Search over strain along [100] under uniaxial stress for the wanted minimum direct gap of Ti2SnPb3O9 (P4mm)

For Ti2SnPb3O9 (P4mm), we are looking for the strain along [100] under uniaxial stress that gives a minimum direct gap of 3.330 eV within 0.007 eV. Each run is an HSE06 calculation in VASP. For the geometry, we relied on structures relaxed earlier with PBEsol. We can carry out the calculations at 0, +0.5, +1 and +1.5 %, and at no other settings.

The first run, at 0 %, gives 3.393 eV. A value that is too high from the very end of the range narrows things down to one side. Our next run therefore used +1 %, and it returned 3.283 eV. The linear estimate from the two most recent runs is about +0.57 %, so we went to the nearest available setting, +0.5 %. That gives 3.332 eV. That is within the tolerance, so the search ends here after three runs.